I looked for the thickness of a hydrogen-capped film with (110) faces that gives Si (diamond) an electron affinity of 3.452 eV, allowing 0.030 eV either way. The calculations use HSE06@PBE in GPAW 26.7.0. The crystal structures were relaxed beforehand with PBEsol, not with the method used here. The available runs cover 3.8, 7.7, 11.5 and 15.4 Å and nothing in between.

The first run, at 3.8 Å, gives 2.648 eV. My first run used a setting at one end of the available range, and the value came out too low. That left only the settings on one side. I ran 7.7 Å next, and it gave 3.264 eV. Right direction, but not far enough. At 15.4 Å the result is 3.511 eV. The target lies between the results at 7.7 Å and 15.4 Å, so I run 11.5 Å, between them. It gives 3.439 eV. That is close enough, so no further runs were needed.